At which strain along [1-100] under uniaxial stress does the volume per atom of TiSn2Se3S3 (P3m1) reach 22.38 Å³, within 0.01 Å³? Calculations with PBE+D3(BJ) in VASP 6.6.1 answer this. The accessible settings are limited to -2.4, -1.6, -0.8 and 0 %.

A first run at 0 % yields 22.63 Å³.
With the value too high and given that stretching a crystal usually gives it more volume, the next run uses −1.6 %. It gives 22.47 Å³.
By a straight line through the last two results, the target lies at about −2.50 %. Run at the nearest setting, −2.4 %: 22.39 Å³.
The result is within the tolerance, so the search stops here, after three runs.